Among 9 crystals of space group R3m, the one with a minimum direct gap of 2.81 eV, within 0.05 eV, is sought. The minimum direct gap is calculated with MS2 in GPAW 26.7.0 for one candidate at a time. The geometries are those obtained from an earlier relaxation with PBE+D3(BJ).

The mean atomic mass of each candidate is already known and is listed in the following table.

```
candidate  mean atomic mass (u)
Al2SeS                       41
GaS                          51
InSbSe3                      95
WSeS                         98
MoTeSe                      101
GaSe                         74
WS2                          83
GaTe                         99
MoSeS                        69
```

For crystals of space group R3m, it is known from earlier results that a higher mean atomic mass is mostly accompanied by a smaller minimum direct gap. This trend is used to select the next candidate.

For InSbSe3, the first candidate, the calculated minimum direct gap is 0.51 eV. A lower mean atomic mass is sought in the next candidate because the last result lies below the target. This leads to Al2SeS, with 41 u, which gives 2.83 eV. The target is thereby met within the tolerance, and this crystal is taken as the one looked for.